Selecting from crystals that contain oxygen by band gap

The task is to find, among 13 crystals that contain oxygen, a crystal whose band gap is 4.62 eV, to within 0.20 eV. Each candidate is calculated in turn with r2SCAN+rVV10 in VASP 6.6.1. We start from the mean atomic mass, which is known for all candidates. It is listed here:

```
candidate,structure,mean atomic mass (u)
ZrO2,P4_2/nmc,41.1
SnO,NiAs type,67.4
Ge2SnO3,Cmmm,52.0
SiO2,rutile,20.0
SnO2,rutile,50.2
SrO,rock salt,51.8
TlSbO2,R-3m,89.5
Zr3O,P6_322,72.4
HfIn4SiO6,C2,63.5
SiO2,R32,20.0
Mg3PbO4,Pm,43.0
Al2O3,Pnnm,20.4
TiO2,I4_1/amd,26.6
```

In earlier results for crystals that contain oxygen, the mean atomic mass and the band gap have mostly moved in opposite directions, so that a higher mean atomic mass usually means a smaller band gap. We follow this pattern when choosing the next candidate.

For the first candidate, SiO2 (R32), the band gap is 6.21 eV. This is too high, so a crystal with a higher mean atomic mass comes next: ZrO2, with 41.1 u. It gives 4.59 eV. That is close enough to 4.62 eV, and the search ends with this crystal.